Among 10 crystals with the spinel structure that contain selenium, we look for one with an elastic constant C11 of 79.78 GPa, within 1.00 GPa. Each candidate is calculated in turn with MACE-MPA-0 in MACE.

Previous calculations supply the following values of formation energy:

```
candidate	formation energy (eV/atom)
ZnFe2Se4	-0.3387
CaMn2Se4	-0.7704
ZnCo2Se4	-0.3926
LiTi2Se4	-1.1537
CaNi2Se4	-0.4795
MgCr2Se4	-0.7285
V2ZnSe4	-0.6642
CaY2Se4	-1.8876
CaFe2Se4	-0.5039
Zr2AuSe4	-1.0440
```

For crystals with the spinel structure that contain selenium, previous calculations show a trend: the formation energy and the elastic constant C11 mostly rise together. A higher formation energy therefore suggests a higher elastic constant C11. We begin with CaY2Se4. Its elastic constant C11 comes out as 46.04 GPa. To raise the result, we choose LiTi2Se4, whose formation energy of −1.1537 eV/atom is higher. The calculation gives 55.99 GPa. This is too low, so a crystal with a higher formation energy is next: V2ZnSe4, with −0.6642 eV/atom. It gives 88.67 GPa. Based on a straight line through the last two values, the target lies at a formation energy of approximately −0.7974 eV/atom. The closest candidate not yet calculated is CaMn2Se4, at −0.7704 eV/atom, and its result is 60.75 GPa. A straight line through the last two results puts the target at a formation energy of about −0.6980 eV/atom. Of the remaining candidates, MgCr2Se4 comes nearest, with −0.7285 eV/atom, and it gives 80.06 GPa. Its value matches the target of 79.78 GPa within the tolerance, so this is the crystal the search looked for.